Candidates: 9 crystals of space group P-42m. The band gap of each is calculated in turn with SCAN in GPAW until one reaches 0.39 eV within 0.05 eV. Before these calculations, all structures had been relaxed with PBE. Each candidate's mean atomic mass is available in advance, as listed:

```
candidate     mean atomic mass (u)
Al4Sb2AsP                     57.2
AlGaIn2P4                     56.3
Al4SbAs2P                     51.3
AlGaIn2Sb4                   101.7
AlGaIn2As4                    78.3
Cu2HgI4                      119.3
AlGaIn2N4                     47.8
MgZn2CdSe4                    72.9
NaLi2TiCuSe4                  51.6
```

Earlier results for crystals of space group P-42m show that a higher mean atomic mass mostly goes with a smaller band gap. This guides the choice among crystals of space group P-42m.

Candidate 1: MgZn2CdSe4. Result: 1.69 eV.

To bring the value down, a crystal with a higher mean atomic mass is taken: Cu2HgI4, at 119.3 u. Its result is 0.40 eV.

This is the crystal sought, and the search ends.